The question to be answered is which of 10 crystals that contain lithium has a minimum direct gap of 4.390 eV, within 0.100 eV. The minimum direct gap is calculated for one candidate at a time with revTPSS in VASP 6.6.1. The crystal structures had been relaxed with PBE before these calculations were made.

The following table gives the known mean atomic mass of every candidate.

| candidate | mean atomic mass (u) |
|---|---|
| LiGaS2 (R3m) | 35 |
| LiBiO3 (R-3c) | 53 |
| Ca2Li2Mg2O5 (P-3m1) | 20 |
| Li2SnTeO6 (R3) | 36 |
| Sr2Li2Mg2O5 (P-3m1) | 29 |
| Li2Hf2O5 (P4/mmm) | 50 |
| Ba2Li2Mg2O5 (P-3m1) | 38 |
| Li2HfWO6 (R3) | 47 |
| BaLiBi (P-62m) | 118 |
| LiAgBrCl (P4/mmm) | 58 |

Earlier results for crystals that contain lithium show that those with a higher mean atomic mass mostly have a smaller minimum direct gap. This is used to guide the choice of the next candidate.

LiBiO3 is calculated first. The result is 0.703 eV. Since the result falls short of the target, the next candidate should have a lower mean atomic mass. Ca2Li2Mg2O5 is chosen (20 u), and 4.331 eV is obtained. For Ca2Li2Mg2O5, a value of 4.331 eV is found, which meets the target. The search is therefore complete after two runs.